From a set of 11 crystals of three elements, a crystal with a shear modulus of 95.26 GPa (tolerance 4.00 GPa) is sought. The calculations are carried out with PET-MAD-S 1.6 in UPET, for one candidate at a time.

For each candidate, the mean nearest-neighbour distance is available from earlier work and appears in the table below.

```
candidate         mean nearest-neighbour distance (Å)
Ti3WO8 (P2/m)                                   1.936
Cu6SnPb (Pmm2)                                  2.594
HfAuGe (I4/mmm)                                 2.692
KAgI2 (P-3m1)                                   3.196
HfPt4Ge (P-6m2)                                 2.651
ZrTiSi2 (P2_1/m)                                2.533
YScN2 (C2/m)                                    2.285
La5SbN4 (C2/m)                                  2.558
AlInSe3 (R32)                                   2.599
ZrTi4N5 (Immm)                                  2.127
ZrNbSi4 (Amm2)                                  2.539
```

The search is guided by earlier results for crystals of three elements: in these, a larger mean nearest-neighbour distance is mostly accompanied by a lower shear modulus.

Cu6SnPb is taken as the starting candidate, and its shear modulus is found to be 33.97 GPa. Too low. The search turns to ZrTi4N5, whose mean nearest-neighbour distance of 2.127 Å is smaller, and finds 147.76 GPa. Linear estimation from the two latest results points to a mean nearest-neighbour distance near 2.342 Å. The remaining candidate closest to this is YScN2 (2.285 Å), for which the result is 133.47 GPa. That is too high, so the next candidate has a larger mean nearest-neighbour distance: La5SbN4, at 2.558 Å. It gives 39.35 GPa. A linear estimate from the two most recent results places the target near a mean nearest-neighbour distance of 2.396 Å. The closest remaining candidate is ZrTiSi2 (2.533 Å), which yields 93.66 GPa. This lies within the tolerance around the target of 95.26 GPa, so this crystal is the one sought. The search required five runs.